**AlN (rock salt): mean nearest-neighbour distance against biaxial strain in the (001) plane**

Target: a mean nearest-neighbour distance of 1.9851 Å for AlN (rock salt), within 0.0040 Å. The biaxial strain in the (001) plane is varied in mBEEF runs with VASP. We can run at -3.6, -2.4, -1.2 and 0 % only.

First run at 0 %: 2.0102 Å. Stretching a crystal usually moves its atoms apart. With the current value too high, the next setting is −2.4 %, which yields 1.9620 Å. Drawing a straight line through the last two results puts the target near −1.2 %. The closest available setting is −1.2 %, which gives 1.9861 Å. The target, 1.9851 Å, is reached within tolerance, so the search ends here after three runs.